Which of 13 films with (11-20) faces has a minimum direct gap of 1.71 eV, within 0.10 eV? To answer this, we calculate the minimum direct gap of one candidate after another with PBEsol+D3(BJ) in SIESTA. The mean nearest-neighbour distance of each candidate is known from earlier calculations and is listed in the following table.

<table>
<tr><th>candidate</th><th>crystal structure</th><th>film</th><th>mean nearest-neighbour distance (Å)</th></tr>
<tr><td>LaAgF4(11-20)</td><td>R-3m</td><td>4.1 Å</td><td>2.21</td></tr>
<tr><td>KBiS2(11-20)</td><td>R-3m</td><td>4.2 Å</td><td>2.69</td></tr>
<tr><td>CdZnS2(11-20)</td><td>P3m1</td><td>3.9 Å</td><td>2.32</td></tr>
<tr><td>Sr2IN(11-20)</td><td>R-3m</td><td>5.9 Å</td><td>2.66</td></tr>
<tr><td>Zn2AsBr(11-20)</td><td>R3m</td><td>8.1 Å</td><td>2.40</td></tr>
<tr><td>In2S3(11-20)</td><td>R-3c</td><td>13.1 Å</td><td>2.53</td></tr>
<tr><td>MgZnO2(11-20)</td><td>P3m1</td><td>6.5 Å</td><td>1.92</td></tr>
<tr><td>MgHgS2(11-20)</td><td>R3m</td><td>6.1 Å</td><td>2.44</td></tr>
<tr><td>RbLaF4(11-20)</td><td>R-3m</td><td>6.2 Å</td><td>2.38</td></tr>
<tr><td>CdS(11-20)</td><td>wurtzite</td><td>8.3 Å</td><td>2.47</td></tr>
<tr><td>Zn3Cd2S5(11-20)</td><td>R3m</td><td>5.9 Å</td><td>2.33</td></tr>
<tr><td>AlInP2(11-20)</td><td>R3m</td><td>6.1 Å</td><td>2.40</td></tr>
<tr><td>Cd2HgS3(11-20)</td><td>P3m1</td><td>6.2 Å</td><td>2.48</td></tr>
</table>

For films with (11-20) faces, earlier results indicate that the minimum direct gap is mostly smaller where the mean nearest-neighbour distance is larger. The choice of candidate is guided accordingly.

Starting with MgZnO2(11-20), we obtain 2.32 eV. The value lies above the target, which points to a crystal with a larger mean nearest-neighbour distance. For LaAgF4(11-20), with 2.21 Å, the result is 3.75 eV. The rule of thumb fails for LaAgF4(11-20), whose result lies further from the target. Other factors besides the mean nearest-neighbour distance must play a part. We continue the search. Since the value is too high, the next candidate should have a larger mean nearest-neighbour distance. We choose CdS(11-20) (2.47 Å), which gives 2.08 eV. From a linear estimate based on the last two results, the target should lie at a mean nearest-neighbour distance of about 2.53 Å. The nearest candidate left is In2S3(11-20) (2.53 Å), which gives 0.42 eV. Assuming a straight-line relation between the last two results, we arrive at a mean nearest-neighbour distance of about 2.48 Å. Taking Cd2HgS3(11-20), at 2.48 Å the nearest remaining, we find 1.64 eV. This crystal is therefore the one sought, and the search ends here.